The question is which share of Te replaced by Se brings the mean nearest-neighbour distance of Te (P3_121) to 2.443 Å, within 0.008 Å. Calculations with PBE+D3(BJ) in VASP answer it. The set of possible settings is limited to 0, 50, 91.7 and 100 %.

Starting at 0 % yields 2.909 Å. The first setting lay at the edge of the range. The resulting value was too high. The search could only continue in one direction. It continued with 91.7 %. The value there is 2.462 Å. The last step helped but fell short. At 100 %, further along, the result is 2.443 Å. This is close enough to 2.443 Å. The search is complete.